Matching a set minimum direct gap within sheets that contain indium

This section looks for a crystal among 12 sheets that contain indium whose minimum direct gap is 1.3 eV, within 0.1 eV. Candidates are calculated one after another with rev-vdW-DF2 in VASP.

Earlier calculations give the mean nearest-neighbour distance for every candidate, as listed here.

| candidate | form | mean nearest-neighbour distance (Å) |
|---|---|---|
| Ga2InTeSe2 | single layer | 2.55 |
| InS | single layer | 2.54 |
| Ga3InSe4 | 2 layers | 2.50 |
| InB2N3 | 2 layers | 1.57 |
| GaInSe2 | single layer | 2.58 |
| In2Te5 | single layer | 2.84 |
| InSbTe2Se | single layer | 2.94 |
| AlIn2Se3 | single layer | 2.51 |
| In2SbCl | single layer | 2.90 |
| Ga3In3Se4S2 | single layer | 2.50 |
| InSe | single layer | 2.67 |
| In3Se2S | 2 layers | 2.62 |

Guided by earlier results for sheets that contain indium, the search assumes that a larger mean nearest-neighbour distance mostly means a smaller minimum direct gap.

First in line is GaInSe2, with a minimum direct gap of 1.5 eV. With the result too high, InSe follows, having a larger mean nearest-neighbour distance of 2.67 Å. It gives 1.6 eV. This does not fit the rule of thumb: the result for InSe is further from the target, showing that mean nearest-neighbour distance alone does not settle it. The search continues. With the result too high, In2SbCl follows, having a larger mean nearest-neighbour distance of 2.90 Å. It gives 1.1 eV. Drawing a straight line through the last two points, the target lies near a mean nearest-neighbour distance of 2.81 Å. The closest candidate left is In2Te5, at 2.84 Å, with a result of 1.3 eV. With this result, the search has found its crystal.